For Si3GeO8 (P3), find the strain along [0001] under uniaxial stress that gives a uniaxial stress of -3.12 GPa, to within 0.30 GPa. You compute each setting with PBEsol in Quantum ESPRESSO 7.5. Only the settings -1.6, -0.8, +0.8 and +1.6 % are available for runs.

You start at +0.8 % and obtain 1.58 GPa.

So far the result is too high. We know that more stretching needs more tensile stress. This tells us which side to search, and the next run uses -1.6 %, which gives -3.10 GPa. The value is within the tolerance, and the search ends after two runs.